Among 13 crystals of four elements, we look for a crystal whose Debye temperature equals 364 K within 20 K. Each candidate is calculated in turn with PET-OMat-S in UPET 0.3.1. The table below lists the mean nearest-neighbour distance of each candidate from earlier calculations.

| candidate | structure | mean nearest-neighbour distance (Å) |
|---|---|---|
| CdSnPbS3 | P3m1 | 2.85 |
| Mg2Cd3TeSe4 | Cm | 2.65 |
| ZrHfInC | P-6m2 | 2.51 |
| CuAuPd4Sn2 | Pmmm | 2.81 |
| Hf3W3CN5 | P3m1 | 2.19 |
| ZrNb2MoN4 | P3m1 | 2.23 |
| SrMgZnN2 | P2/m | 2.25 |
| HgPbSeS | P4/mmm | 2.92 |
| CrMoC2S2 | P2/m | 2.06 |
| TaPb2BiS6 | C2/m | 2.58 |
| TaWSi2C4 | P3m1 | 1.95 |
| Ta2Nb2WSi5 | R-3m | 2.56 |
| Co3IrSi3Ge | R3 | 2.35 |

Earlier results for crystals of four elements show that those with a larger mean nearest-neighbour distance mostly have a lower Debye temperature, and this trend guides the choice among the candidates.

1. The search begins with TaPb2BiS6, which yields 192 K.
2. This is too low, so we turn to a crystal with a smaller mean nearest-neighbour distance: ZrNb2MoN4, with 2.23 Å, gives 645 K.
3. A linear estimate from the last two points suggests a mean nearest-neighbour distance near 2.45 Å. The closest remaining candidate is ZrHfInC, at 2.51 Å, giving 369 K.

This crystal therefore matches the target of 364 K, and the search stops after three runs.